Aim: a crystal among 15 films with (001) faces with an ionisation energy of 6.1 eV, within 0.1 eV. Method: PBE in the unnamed plane-wave code, one candidate at a time.

Before starting, I collect the known band gap of each candidate from earlier calculations in a table.

```
candidate,crystal structure,film,band gap (eV)
Si2SnO6(001),–,"8 Å, Sn at the surface",0.217
TaInO4(001),P2/c,10.4 Å,2.627
HfTiO4(001),P2/c,7.7 Å,2.384
Sn(001),diamond,"11.6 Å, H-capped",0.297
SiGeN2O(001),P2_1,9.7 Å,2.519
CdSb(001),Pbca,8.7 Å,0.703
BaF2(001),Pnma,16.0 Å,5.860
RbBH4(001),F-43m,7.0 Å,5.576
BiSeCl(001),Pnma,11.7 Å,1.684
RuS2(001),Pnnm,19.8 Å,0.166
FeSiO3(001),C2/c,9.9 Å,0.230
Mg3Zn2O5(001),Immm,15.1 Å,1.239
HfO2(001),P2_1/c,5.3 Å,4.289
SiO2(001),rutile,4.0 Å,1.956
Al2O3(001),C2/m,5.5 Å,2.999
```

Earlier results for films with (001) faces show that those with a larger band gap mostly have a higher ionisation energy. I use this to guide the choice of the next candidate.

I start with Al2O3(001). Its ionisation energy comes out as 6.5 eV.

The value is above the target. I move to HfTiO4(001), whose band gap is smaller (2.384 eV), and obtain 6.1 eV.

This is the crystal sought. The search is complete.